Share of In replaced by Al required for a given band gap of InCuO2 (R-3m)

The question is which share of In replaced by Al gives InCuO2 (R-3m) a band gap of 2.088 eV, allowing 0.090 eV. It is settled by HSE06 calculations in the unnamed code. The geometries used here come from an earlier relaxation with PBEsol. The data cover the settings 0, 33.3, 66.7 and 100 % and no others.

At 100 %, the starting point, the result is 3.517 eV. Too high a value at the very first setting, which lies at one end of the range, leaves settings on one side only. Of these, 33.3 % is tried next and gives 2.104 eV. Here the result is close enough to 2.088 eV to fall within the tolerance, which ends the search.